**Finding the pressure that gives Al2Cu (antifluorite) a wanted density**

Question: at what pressure is the density of Al2Cu (antifluorite) equal to 4.76 g/cm³, within 0.03 g/cm³? Method: r2SCAN calculations with VASP. The choice is limited to 0, 5, 10 and 20 GPa, the only settings at which runs can be made.

At 0 GPa, the first result is 4.14 g/cm³.

Because pressure raises the density, a value that is too low points to 10 GPa. That run gives 4.49 g/cm³.

Draw a straight line through the last two results: it hits the target near 17.7 GPa. The nearest setting we can use is 20 GPa, and it gives 4.76 g/cm³.

That is close enough to 4.76 g/cm³, so we stop.